# AuSn8Sb (C222): reaching a set lattice parameter a by adjusting pressure

I am looking for the pressure at which the lattice parameter a of AuSn8Sb (C222) comes to 6.48 Å (within 0.01 Å), using PBE in VASP 6.6.1. I have set up calculations at 0, 2, 4 and 8 GPa only. Settings between these values are not possible.

My first calculation was at 0 GPa. The result is 6.64 Å. The value so far was too high. Since pressure usually shortens the lattice parameters, I moved to 2 GPa, on the side this points to, and obtained 6.55 Å. The linear estimate from the last two runs is about 3.6 GPa. At 4 GPa, the nearest setting I can use, the result is 6.48 Å. This meets the target within the tolerance, so I concluded the search after three runs.